### Setting the density of Ta3NbSeS7 (P3m1) through the biaxial strain in the (0001) plane

The task is set for Ta3NbSeS7 (P3m1). At which biaxial strain in the (0001) plane does its density come to 7.11 g/cm³, within 0.03 g/cm³? Calculations with PBE+D3(BJ) in the unnamed plane-wave code are used to answer this. The runs are limited to -3, -1.5, 0, +1.5 and +3 %.

First, 0 % is tried. It gives 6.95 g/cm³. The present value is too low. The side to search is set by a known relation: stretching a crystal usually lowers its density. Accordingly −3 % is used. It yields 7.30 g/cm³. By a linear estimate, about −1.4 % is needed. This is rounded to −1.5 %. There, 7.11 g/cm³ is obtained. This lies within the tolerance of the target. The search is finished after three runs.